### Cu3Pt (Cu3Au type): the pressure at which a target lattice parameter a is reached

This page records a search for the pressure that gives Cu3Pt (Cu3Au type) a lattice parameter a of 3.6345 Å, within 0.0030 Å. All runs were made with revTPSS in VASP 6.6.1. Runs may be carried out at 0, 2.5, 5 and 7.5 GPa, and at no other settings.

A starting run at 0 GPa yields 3.6681 Å. Because pressure usually shortens the lattice parameters, a value that is too high indicates on which side the next setting should lie. The setting 2.5 GPa was taken and yielded 3.6534 Å. A straight line through the last two runs reaches the target at about 5.7 GPa. The nearest available setting, 5 GPa, gives 3.6395 Å. The value moved toward the target without reaching it. Going further, to 7.5 GPa, gives 3.6264 Å. A setting that meets the tolerance was not found. The results at 5 GPa and 7.5 GPa, which are neighbours among the available settings, lie on either side of 3.6345 Å, and the one at 5 GPa is closest, with 3.6395 Å. By linear interpolation, 3.6345 Å would be reached at about 6.0 GPa.